Setting the mean nearest-neighbour distance of CdHgTeS (R3m) by means of the biaxial strain in the (10-10) plane

The question here is at which biaxial strain in the (10-10) plane the mean nearest-neighbour distance of CdHgTeS (R3m) reaches 2.6003 Å, within 0.0010 Å. I answered it with PET-OMAD-S calculations in UPET. Only a fixed set of settings could be run, namely -1.5, -0.75, 0, +0.75 and +1.5 %.

I began at 0 %, which gave 2.6081 Å.

The last result was too high, and because stretching a crystal usually moves its atoms apart, the following run used −1.5 %. It returned 2.5945 Å.

A straight line through the last two runs reaches the target at about −0.86 %. The nearest available setting is −0.75 %, and it gave 2.6010 Å.

The result meets the target of 2.6003 Å within the tolerance, which ended the search after three runs.